### Screening aluminium-doped crystals for a chosen maximum gap near the Fermi level

Aim: find which of 9 aluminium-doped crystals reaches a maximum gap near the Fermi level of 0.683 eV, give or take 0.100 eV. Method PBEsol, program VASP 6.6.1, one crystal at a time. The distance to the site's neighbours of every candidate is known from earlier calculations. I list them here.

| candidate | crystal structure | defect | mean distance to neighbours (Å) |
|---|---|---|---|
| CdPbTeS | R3m | Al-doped, cell of 28 atoms | 2.719 |
| HfSiC2 | P3m1 | Al-doped, cell of 36 atoms | 2.079 |
| MgZnO2 | R-3m | Al-doped, cell of 32 atoms | 1.977 |
| Na2MgZnAs2 | P-4m2 | Al-doped, −2% biaxial strain in the (001) plane, cell of 24 atoms | 2.775 |
| SiO2 | P4_2/mnm | Al-doped, cell of 24 atoms | 1.858 |
| Cd3HgS4 | P-43m | Al-doped, cell of 32 atoms | 2.294 |
| CrGeTe3 | – | Al-doped, sheet, cell of 30 atoms | 2.802 |
| ZnCdSn2O6 | R3 | Al-doped, cell of 40 atoms | 1.948 |
| BaZrO3 | cubic perovskite | Al-doped, cell of 40 atoms | 2.011 |

In earlier results for aluminium-doped crystals, distances to the site's neighbours and maximum gaps near the Fermi level mostly move in opposite directions, a larger distance to the site's neighbours with a smaller maximum gap near the Fermi level. That guides which candidate I try.

For Al-doped ZnCdSn2O6, the first candidate, the maximum gap near the Fermi level is 1.312 eV. The result is too high. Next is Al-doped HfSiC2, with a distance to the site's neighbours of 2.079 Å, which is larger. It gives 0.624 eV. That is the one. I stop here.